Finding the biaxial strain in the (001) plane at which ZrVSiGe (Pmm2) reaches a given Fermi velocity

For ZrVSiGe (Pmm2), a Fermi velocity of 3.13 ×10⁵ m/s is wanted, with a tolerance of 0.02 ×10⁵ m/s. The biaxial strain in the (001) plane is changed from run to run, and the Fermi velocity is calculated each time with PBEsol in GPAW. For this question, the settings at which runs can be carried out are -2.4, -1.2, 0, +1.2 and +2.4 %, and no others.

The search is started at 0 %, where 3.09 ×10⁵ m/s is obtained. Here the result lies too low. To find out which way to go, a second run is needed, and it is made at -1.2 %. A value of 3.01 ×10⁵ m/s is obtained. Since the last step went the wrong way, a setting on the other side is tried next: +1.2 %. This gives 3.14 ×10⁵ m/s. The difference from the target, 3.13 ×10⁵ m/s, is now within the tolerance, so the search can be ended. When the results of the runs are interpolated, a setting of about +0.96 % is found for exactly 3.13 ×10⁵ m/s.